Tuning the volume per atom of HfTi2NiSi4 (Pm) by pressure

The question is at which pressure the volume per atom of HfTi2NiSi4 (Pm) reaches 13.8 Å³, within 0.1 Å³. We answer it with PBEsol calculations in CP2K. Keep in mind that the calculations are available at 0, 5, 10, 15 and 20 GPa and at no other settings.

A first calculation at 0 GPa returns 14.9 Å³. At this point the result is too high. It is known that pressure lowers the volume per atom. Following that, the next run uses 5 GPa, and the value there is 14.3 Å³.

The last two runs suggest, by a straight line, a setting of about 9.2 GPa. At 10 GPa, the closest available, the result is 13.8 Å³. This falls inside the tolerance, so no further runs are needed. In total the search took three runs.

The table below lists all runs described above, in the order in which they were made.

```
pressure (GPa)	volume per atom (Å³)
0	14.9
5	14.3
10	13.8
```